We look for the biaxial strain in the (0001) plane at which FeNi2SbO6 (R3) has a volume per atom of 10.971 Å³, within 0.030 Å³, and run PET-OMat-S calculations in UPET to find it. We pick the answer from -2, -1, 0, +1 and +2 %, because those are the only settings we can run.

The first run, at 0 %, gives 10.902 Å³.

With the value too low, we turn to +2 %, because stretching a crystal usually gives it more volume. This run gives 11.153 Å³.

The linear estimate from the last two runs points to about +0.5 %, so we run the nearest setting, +1 %, and get 11.028 Å³.

Our runs at 0 % and +1 % enclose 10.971 Å³, but both miss it by more than the tolerance, and no setting lies between them. We therefore report +1 % as the closest, with 11.028 Å³. A linear estimate places 10.971 Å³ at about +0.5 %.

The table below lists every run described above, in the order we made them.

```
strain (%)  volume per atom (Å³)
0                         10.902
2                         11.153
1                         11.028
```